Which biaxial strain in the (0001) plane gives SiGe3 (P6_3mc) a mean nearest-neighbour distance of 2.3887 Å, within 0.0010 Å? Runs with PBEsol in GPAW settle this. We may carry out runs at -2.4, -1.6, -0.8 and 0 % and at no intermediate or additional settings.

The first run, at 0 %, gives 2.4141 Å.

So far the result is too high, and stretching a crystal usually moves its atoms apart. This points to -1.6 %, where we obtain 2.3989 Å.

A straight line through the two latest results meets the target near -2.67 %, so the next run is at -2.4 %: 2.3890 Å.

That lies within the tolerance, and the search is complete after three runs.